Minimum direct gap of Bi2Se3 (Pnma) as a function of pressure

For Bi2Se3 (Pnma), the pressure is sought at which the minimum direct gap equals 0.82 eV, within 0.01 eV. Calculations with LDA, carried out in VASP 6.6.1, provide the answer. Calculations can be performed only at the following settings: 0, 1.5, 3 and 6 GPa.

A first calculation at 3 GPa yields 0.76 eV. The result lies below the target. To establish which way to move, a second run is made at 6 GPa, yielding 0.67 eV. A straight line through the last two runs reaches the target at about 1.0 GPa. The nearest available setting is 1.5 GPa, which gives 0.82 eV. With 0.82 eV at 1.5 GPa, the target is met after three runs.